For Cd4Hg2Se5S (P3m1), which biaxial strain in the (11-20) plane gives a density of 6.06 g/cm³? Within 0.01 g/cm³ is close enough. Calculations with PBE in GPAW 26.7.0 will tell. Calculations can be run at -0.8, 0, +0.8 and +1.6 %, and at no other setting.

Run one, at +1.6 %, returns 5.93 g/cm³.

So far the value is too low. Since stretching a crystal usually lowers its density, the search moves to +0.8 %. The result is 5.98 g/cm³.

Fit a straight line to the last two points. It meets the target at about -0.48 %. So the next run is at -0.8 %, the nearest setting, and gives 6.06 g/cm³.

This is within the tolerance, so the search ends.